The aim was to find the biaxial strain in its plane that brings the film height of GaTe (single layer) to 5.032 Å, within 0.007 Å. I calculated it with PBEsol in CP2K 2026.2. My runs can be set up at -1, 0, +1 and +2 % and nowhere else.

My first run was at 0 %, and the result is 5.020 Å. Too low, but from one run alone I could not tell which way to move. A second run at +1 % gives 4.984 Å. That moved away from the target, so the next run was on the other side, at −1 %. The result is 5.054 Å. The target of 5.032 Å lies between the results for −1 % and 0 %, two neighbouring settings, but neither result is within the tolerance. The closer of the two is 0 %, with 5.020 Å. A straight line between the two results reaches 5.032 Å at about −0.4 %.